Using PBEsol in the unnamed plane-wave code, we search for the pressure that gives In2Co (Fddd) a volume per atom of 17.254 Å³, within 0.070 Å³. Only the settings 0, 2.5, 5, 7.5 and 10 GPa were available for the calculations.

Starting with 0 GPa, we get 17.662 Å³.

The value so far is too high. Since pressure lowers the volume per atom, the next setting should lie on the side that corrects this, so we try 2.5 GPa, which gives 17.265 Å³.

Since the result now agrees with the target within the tolerance, no further runs are needed.